Among 8 crystals of space group Pmmm, the task is to find a crystal whose volume per atom is 30.9 Å³ to within 0.8 Å³. The volume per atom is calculated with PBEsol, in CP2K, candidate by candidate.

The mean atomic mass of each candidate is already known and is listed below.

```
candidate    mean atomic mass (u)
Ge3SnSe4                    81.56
MnZnNi2                     59.43
CsSnI2Br                   117.06
SiGeO4                      27.45
Ti3NbSi2Ge2                 54.74
TiNb7N8                     50.64
PtGe3S4                     67.65
Zr2SiGeTe8                 108.66
```

For crystals of space group Pmmm, earlier data link a higher mean atomic mass to a larger volume per atom in most cases, and this steers the selection.

A first calculation, for SiGeO4, gives 8.9 Å³.

As the value is below the target, Ge3SnSe4 is chosen next for its higher mean atomic mass of 81.56 u. It yields 23.6 Å³.

The straight line through the two latest results meets the target at a mean atomic mass near 108.43 u. The next candidate, Zr2SiGeTe8 (108.66 u), returns 31.0 Å³.

The result is close enough to the target, and the search among crystals stops here.